### Matching a prescribed formation energy within a set of crystals of four elements

To find which of 16 crystals of four elements reaches a formation energy of −1.6114 eV/atom within 0.1000 eV/atom, the candidates are calculated one by one with PBEsol in VASP.

Earlier calculations give the volume per atom of each candidate, as listed below.

| candidate | structure | volume per atom (Å³) |
|---|---|---|
| Al4InSb4P | I-4 | 28.089 |
| Ca2TiTaO6 | Fm-3m | 12.046 |
| SrCuSnO4 | I4mm | 12.515 |
| MnInFeCo | F-43m | 12.964 |
| Mg2CdAsP | P-4m2 | 20.330 |
| Ga4InSb3N2 | R3m | 22.070 |
| Ga2NiSnO6 | P-6m2 | 11.051 |
| Zr2Nb2Si3Ge | Pm | 16.829 |
| Sr3LiAsO6 | R-3c | 12.947 |
| Cd5Hg3SeS7 | P3m1 | 25.486 |
| BaCu2Bi2O8 | R-3 | 14.447 |
| AlGa2SbP2 | Cm | 22.748 |
| Mg4SiGeO8 | F-43m | 9.743 |
| TiTaCN | Cm | 10.218 |
| LiIn2AgS4 | I-4 | 23.118 |
| CoNi4AgSn2 | R3m | 13.417 |

Earlier results for crystals of four elements show that those with a larger volume per atom mostly have a higher formation energy. This guides the choice among the candidates. A first calculation for Ca2TiTaO6 yields −3.0924 eV/atom. Since the value is too low, a crystal with a larger volume per atom is chosen next. This is Mg2CdAsP, with 20.330 Å³, and it gives −0.3634 eV/atom. A straight line through the last two results puts the target at a volume per atom of about 16.542 Å³. Of the candidates left, Zr2Nb2Si3Ge comes nearest at 16.829 Å³, and it gives −0.4926 eV/atom. Next comes SrCuSnO4, chosen for its smaller volume per atom of 12.515 Å³ because the last result was too high, and it yields −1.5833 eV/atom. With this result inside the tolerance, the search among crystals ends after four runs.